# Searching crystals that contain bismuth for a chosen density

In this example, the question is which of 10 crystals that contain bismuth has a density of 7.837 g/cm³, within 0.100 g/cm³. We calculate the density for one candidate at a time, using PBEsol in VASP.

The following table shows the mean atomic mass of each candidate, known in advance.

| candidate | structure | mean atomic mass (u) |
|---|---|---|
| GaInBiP | Cm | 106.1 |
| BiSbTe3 | Pnma | 142.7 |
| Au2BiS3 | P2_1/c | 116.5 |
| Au3SnBi2 | C2/m | 187.9 |
| Mg4Bi2Se | P4/mmm | 84.9 |
| Sr2Au2BiP | Amm2 | 134.9 |
| KLaNbBiO6 | F-43m | 57.6 |
| Al3Ga3Bi2N4 | Cm | 63.7 |
| AgAuSn6Bi2 | P2 | 143.5 |
| NaLi2LaBi2 | P-3m1 | 99.0 |

Since earlier results for crystals that contain bismuth show that a higher mean atomic mass mostly comes with a higher density, the mean atomic mass gives us a hint about where to look. As a first try, Sr2Au2BiP gives 8.608 g/cm³. Because the result is too high, we choose Au2BiS3, whose mean atomic mass of 116.5 u is lower. Its result is 8.351 g/cm³. Using a straight line through the two latest results, the estimate is a mean atomic mass of about 79.7 u. Of the candidates left, Mg4Bi2Se (84.9 u) is closest, and its result is 5.041 g/cm³. Next, we draw a straight line through the last two results. It meets the target near a mean atomic mass of 111.6 u, so we take GaInBiP, the closest remaining candidate at 106.1 u, and get 6.279 g/cm³. So far the search has not found a match. From the results and the rule that guided the search, the crystal we want should have a mean atomic mass between 106.1 u and 116.5 u, yet none of the remaining candidates falls in that range. The closest result came from Au2BiS3, with 8.351 g/cm³.